### A screen of crystals that contain lead for a chosen maximum zone-centre phonon frequency without LO shift

We search 12 crystals that contain lead for one with a maximum zone-centre phonon frequency without LO shift of 447.2 cm⁻¹, within 20.0 cm⁻¹, computing candidates one by one with LDA in SIESTA. For each candidate, the volume per atom from earlier calculations is as follows.

| candidate | volume per atom (Å³) |
|---|---|
| ZnPbS2 (P-6m2) | 25.181 |
| SnPb2TeSe2 (I4/mmm) | 28.999 |
| Ba2TiPbO6 (P4/mmm) | 13.873 |
| SiPbC2 (P-4m2) | 13.634 |
| Cs2Pb2Br3Cl3 (Cm) | 36.487 |
| MgPbSe2 (R-3m) | 24.121 |
| Sc2Pb2Se5 (P-3m1) | 24.974 |
| SnPb2S3 (Immm) | 24.645 |
| GeSn3Pb4 (P2) | 35.776 |
| Pb3Sb (Pm) | 29.500 |
| CdPbTeSe (R3m) | 27.054 |
| GePbAs2 (I-42d) | 25.000 |

For crystals that contain lead, earlier results mostly pair a larger volume per atom with a lower maximum zone-centre phonon frequency without LO shift. Candidates are picked with this in mind.

First up is SnPb2S3: 218.0 cm⁻¹. Since the result falls short, the next pick has a smaller volume per atom: Ba2TiPbO6 at 13.873 Å³, yielding 749.7 cm⁻¹. Too high. Moving to a larger volume per atom, we try MgPbSe2 (24.121 Å³) and get 232.9 cm⁻¹. In short, no crystal was found for the target of 447.2 cm⁻¹ after three runs. Judging by the results and the search rule, the volume per atom should lie between 13.873 Å³ and 24.121 Å³, and no candidate left untried lies there. The closest so far is MgPbSe2's 232.9 cm⁻¹.